# Tuning the minimum direct gap of CaMg3H8 (Immm) by pressure

Search over pressure for CaMg3H8 (Immm). Target minimum direct gap: 3.087 eV within 0.009 eV. Each run is a PBEsol calculation in VASP. The choice is limited to 0, 1.5, 3, 4.5 and 6 GPa. Runs at other settings are not possible.

At 0 GPa, the first calculation gives 3.170 eV. An extreme setting was used for the first run. The value it gave was too high. The search can only move one way from there. 3 GPa came next. It gave 3.081 eV.

This lies within the tolerance. The search ends. An interpolated estimate for exactly 3.087 eV: about 2.80 GPa.